The task here is to pick out, from 10 crystals that contain silver, one with a bulk modulus of 194.3 GPa to within 5.0 GPa. The bulk modulus is calculated one crystal after another, using PET-OMAD-S in UPET 0.3.1. Here is the formation energy for each candidate, taken from earlier calculations.

| candidate | formation energy (eV/atom) |
|---|---|
| Sc4Ag3Rh (Im-3m) | -0.4455 |
| KLiAg6Se4 (Cm) | -0.3318 |
| Ag3AsS4 (I-42m) | -0.0713 |
| AlCuAg (C2/m) | -0.0883 |
| Y3In2Ag (P-3m1) | -0.4733 |
| Zn2AlAgSe4 (I-42m) | -0.6153 |
| Ag6RhIr (P-6m2) | 0.3378 |
| AgMo3 (P2/m) | 0.3416 |
| Ag2Bi (R-3m) | 0.1743 |
| BeAg2SiS4 (P1) | -0.5421 |

The choice leans on earlier results for crystals that contain silver, where a higher formation energy has mostly meant a higher bulk modulus.

The first run is for AgMo3: 220.0 GPa. That's too high, so next is a crystal with a lower formation energy: Ag2Bi, at 0.1743 eV/atom. It gives 76.3 GPa. A straight line through the last two results puts the target at a formation energy of about 0.3117 eV/atom. Among the remaining candidates, Ag6RhIr comes nearest, at 0.3378 eV/atom. It gives 147.8 GPa. Nothing found after three runs. The goal was 194.3 GPa, and the results point to a formation energy somewhere between 0.3378 eV/atom and 0.3416 eV/atom. No candidate left to try sits in that range. The nearest value came from AgMo3, with 220.0 GPa.